## Biaxial strain in the (010) plane as a means of setting the minimum direct gap of TaAu3Te2S2 (Cmm2)

At what biaxial strain in the (010) plane does the minimum direct gap of TaAu3Te2S2 (Cmm2) reach 1.90 eV, within 0.01 eV? We answer this with HSE06@PBE calculations in GPAW. All structures used here were relaxed beforehand with r2SCAN. Runs are limited to -2.4, -1.6, -0.8 and 0 %, and no intermediate settings are available.

A first calculation is made at 0 % and gives 1.98 eV. A value that is too high at the outermost setting leaves only one direction for the search. The next run therefore used −0.8 %, and the value obtained was 1.96 eV. The change was in the right direction but too small, so we move further to −1.6 % and obtain 1.91 eV. The deviation from the target is now within the tolerance. In all, three runs were made.

The table below gives the complete set of runs described here, in chronological order.

| strain (%) | minimum direct gap (eV) |
|---|---|
| 0 | 1.98 |
| −0.8 | 1.96 |
| −1.6 | 1.91 |